The question considered is which of 10 films with (110) faces that contain silicon reaches an ionisation energy of 5.26 eV, with a tolerance of 0.10 eV. The ionisation energy is computed candidate by candidate, with r2SCAN in VASP.

The band gap of each candidate is known from earlier calculations and is listed below.

```
candidate     crystal structure             film  band gap (eV)
K2SiF6(110)               Fm-3m            8.6 Å          7.889
BeSiAs2(110)              I-42d            7.5 Å          0.742
Rb2SiF6(110)              Fm-3m            5.9 Å          7.663
SiGe2Sn(110)              I-42d  4.2 Å, H-capped          2.182
Si2N2O(110)              Cmc2_1           14.2 Å          4.313
Si(110)                    Ia-3  4.7 Å, H-capped          2.381
SiGeO4(110)              C222_1           15.0 Å          4.984
LiSi2N3(110)             Cmc2_1            4.6 Å          3.786
ZnSiP2(110)               I-42d            5.7 Å          0.484
ZrSiO4(110)            I4_1/amd            4.7 Å          4.360
```

The choice of candidate is guided by earlier results for films with (110) faces that contain silicon: where the band gap is larger, the ionisation energy is mostly higher as well.

The first calculation, for LiSi2N3(110), yields 5.40 eV. To bring the result down, a crystal with a smaller band gap is chosen, namely Si(110) at 2.381 eV, and it yields 5.23 eV. The search therefore ends with this crystal, having required two runs in total.